Which of 9 crystals with the rock-salt structure has a longitudinal speed of sound of 6.8 km/s, within 0.2 km/s? We calculate the longitudinal speed of sound one candidate at a time with SevenNet-0 in SevenNet. For each candidate, the mean nearest-neighbour distance from earlier calculations is as follows.

| candidate | mean nearest-neighbour distance (Å) |
|---|---|
| MgO | 2.127 |
| BaSe | 3.327 |
| GeTe | 3.004 |
| GaN | 2.139 |
| LaAs | 3.090 |
| BaS | 3.231 |
| HfGe | 2.715 |
| InN | 2.355 |
| TiN | 2.127 |

Past results for crystals with the rock-salt structure point the way: a larger mean nearest-neighbour distance has mostly come with a lower longitudinal speed of sound, and the choice follows from that.

First up is TiN, with a longitudinal speed of sound of 9.6 km/s. The result is too high, so the next mean nearest-neighbour distance should be larger. HfGe has 2.715 Å. It gives 3.8 km/s. A linear estimate based on the last two results gives a mean nearest-neighbour distance of roughly 2.411 Å. Among those left, InN is closest at 2.355 Å. Its result is 5.6 km/s. Too low a value calls for a smaller mean nearest-neighbour distance. The candidate GaN, with 2.139 Å, is calculated next and gives 7.3 km/s. The search stops here without a match. Going by the results so far and the rule that guided the search, the crystal we are after should have a mean nearest-neighbour distance between 2.139 Å and 2.355 Å, but none of the candidates not yet tried falls in that range. The closest result came from GaN, at 7.3 km/s. This took four runs in total.